Among 12 crystals that contain fluorine, we looked for one with a mean nearest-neighbour distance of 2.360 Å, within 0.030 Å. The mean nearest-neighbour distance was calculated with PET-MAD-S 1.6 in UPET, candidate by candidate. Each candidate came with a known mean atomic mass, shown below.

| candidate | structure | mean atomic mass (u) |
|---|---|---|
| Cd2NF | R-3m | 64.5 |
| PbF2 | fluorite | 81.7 |
| Cs2PtCl3F3 | Fmm2 | 69.4 |
| Cu2AsF | P-4m2 | 55.3 |
| InBSF4 | F-43m | 33.4 |
| YF3 | ReO3 type | 36.5 |
| SnPb3F8 | Pm-3m | 74.4 |
| KTlAs2F12 | P-1 | 38.8 |
| La4N3F3 | P2/m | 65.5 |
| Ga2In2As3F3 | R3 | 65.1 |
| KNa2ScF6 | Fm-3m | 24.4 |
| SrF2 | Pnma | 41.9 |

We relied on a trend seen in crystals that contain fluorine. Where the mean atomic mass was higher, the mean nearest-neighbour distance was mostly larger too. The next candidate was picked on that basis.

1. The search began with La4N3F3, which gave 2.450 Å.
2. The result was above the target. We chose Cu2AsF, whose mean atomic mass was lower at 55.3 u. It gave 2.199 Å.
3. A straight line through the last two results put the target at a mean atomic mass of about 61.8 u. Of the crystals left, Cd2NF came nearest, with 64.5 u. It gave 2.377 Å.

This was the crystal we were looking for. The search stopped.